We search 11 crystals of space group R3m for a longitudinal speed of sound of 6.65 km/s, with a tolerance of 0.10 km/s. Candidates are calculated one by one using PBEsol in VASP 6.6.1. Known values of the volume per atom from earlier calculations are given for all candidates in the table below.

\begin{tabular}{lr}
\hline
candidate & volume per atom (Å³) \\
\hline
Al2AsP & 21.66 \\
AlBSb2 & 23.45 \\
MgZnO2 & 11.86 \\
YAsO3 & 17.15 \\
BeCd3SeS3 & 22.85 \\
Ga4SbAs2P & 23.43 \\
Al2GaInSb4 & 30.41 \\
LuScO3 & 12.79 \\
Ga4InP5 & 21.10 \\
ScAlIn2N4 & 11.17 \\
Zr2Si3GeN8 & 10.39 \\
\hline
\end{tabular}

Earlier results for crystals of space group R3m suggest a rule. Those with a larger volume per atom mostly show a lower longitudinal speed of sound, and this steers the choice.

The first candidate is ScAlIn2N4. Its longitudinal speed of sound comes out as 7.37 km/s.

The value is too high. LuScO3, with a larger volume per atom of 12.79 Å³, comes next and gives 6.06 km/s.

The last two results, joined by a straight line, point to a volume per atom near 12.06 Å³. Running MgZnO2, whose volume per atom of 11.86 Å³ is the nearest among those left, gives 6.68 km/s.

This crystal meets the target of 6.65 km/s, and the search stops here.